This search looks among 10 crystals that contain vanadium for one with a maximum atomic spin moment of 1.149 μB, within 0.040 μB. Candidates are calculated one by one with PBE+D3(BJ) in VASP 6.6.1.

The table below shows the volume per atom for each candidate. The values come from earlier calculations.

```
candidate	volume per atom (Å³)
VSBrCl (Imm2)	22.433
VInTe3 (P3m1)	29.559
VPtSe3S (Pm)	19.119
ZrHfV2Te8 (P2/m)	25.963
VPt3Te8 (P2/m)	24.494
VSnSe2S2 (P2/m)	20.897
VPtSn2S8 (P2)	20.046
HfVSe4 (P-3m1)	21.522
TiVTe4 (P2/m)	24.393
VCl2 (CdI2 type)	21.052
```

For crystals that contain vanadium, earlier results link the volume per atom and the maximum atomic spin moment. A larger volume per atom mostly means a larger maximum atomic spin moment. The choice of candidates follows this rule.

First, HfVSe4 is calculated. The result is 1.222 μB.

Since the value is too high, we move to a smaller volume per atom. The candidate is VCl2 (21.052 Å³), which gives 2.633 μB.

This goes against the rule of thumb. VCl2 moved the result away from the target, so other factors besides the volume per atom matter. The search continues. Since the value is too high, we move to a smaller volume per atom. The candidate is VPtSe3S (19.119 Å³), which gives 1.083 μB.

A linear estimate from the last two results gives a volume per atom of about 19.201 Å³. The closest remaining candidate is VPtSn2S8, at 20.046 Å³. It gives 1.143 μB.

The value fits the target within the tolerance. The search ends after four runs.